# Setting the ionisation energy of ZnCdSe2 (Cm): a search over thickness of a film with (010) faces

Search over thickness of a film with (010) faces for ZnCdSe2 (Cm). Goal: ionisation energy 6.319 eV ± 0.010 eV. Each run uses HSE06 in VASP 6.6.1. All crystal structures come from a prior relaxation with PBEsol. Runs are available only at 4.1, 6.2, 8.3 and 10.3 Å.

Run 1 at 4.1 Å yields 6.537 eV.

Run one sat at the edge of the available settings and came out too high. With one side left to search, 6.2 Å is next. Result: 6.395 eV.

The step was in the right direction but too small. At 10.3 Å, further along, the result is 6.315 eV.

The target is 6.319 eV, and this result is within tolerance. The search ends after three runs.